We look for the strain along [0001] under uniaxial stress at which NbB2 (P6/mmm) has a volume per atom of 9.081 Å³. A deviation of up to 0.004 Å³ is accepted. Each run is a WC calculation with Quantum ESPRESSO. Only the settings -1, -0.5, 0, +0.5 and +1 % are available for runs.

Run 1 is at 0 % and gives 9.121 Å³. So far the result is too high. From physics, stretching a crystal usually gives it more volume. The next setting is chosen on the side this points to. −1 % gives 9.079 Å³. The result falls within the tolerance. The search is done, with two runs in total.